Which pressure gives BaCaHfTiO6 (I-4) a band gap of 3.040 eV? A result within 0.009 eV counts as a hit. Runs are made with optB88-vdW in CP2K. Before these calculations, all structures were relaxed with LDA. Settings in between cannot be run. The allowed settings are 0, 2.5, 5, 7.5 and 10 GPa.

At 0 GPa, the first run gives 2.902 eV. The first run was made at an extreme setting. Its result was too low. That leaves only the settings on one side. The next choice is 5 GPa, which gives 2.998 eV. Draw a straight line through the last two results. It meets the target near 7.2 GPa. The closest setting we can use is 7.5 GPa, which gives 3.043 eV. The search ends here. At 7.5 GPa the value is 3.043 eV, which meets the target of 3.040 eV. It took three runs.

All runs just described are gathered in the table below. Read it from top to bottom to follow the order of the work.

<table>
<tr><th>pressure (GPa)</th><th>band gap (eV)</th></tr>
<tr><td>0</td><td>2.902</td></tr>
<tr><td>5</td><td>2.998</td></tr>
<tr><td>7.5</td><td>3.043</td></tr>
</table>